This search looks for the biaxial strain in the (001) plane that gives Li4ZrTiSi2O10 (P4mm) a mean nearest-neighbour distance of 1.7750 Å, within 0.0007 Å. All runs use PBEsol in VASP 6.6.1. The choice is limited to -2.4, -1.2, 0, +1.2 and +2.4 %. Runs at other settings are not possible.

The search starts at 0 %, which gives 1.7718 Å. Stretching a crystal usually moves its atoms apart. The value so far is too low. So +2.4 % is tried next. It gives 1.7794 Å. By a straight line through the last two results, the target lies near +1.0 %. +1.2 % is the closest setting available. It yields 1.7752 Å. This is within the tolerance. The search ends here.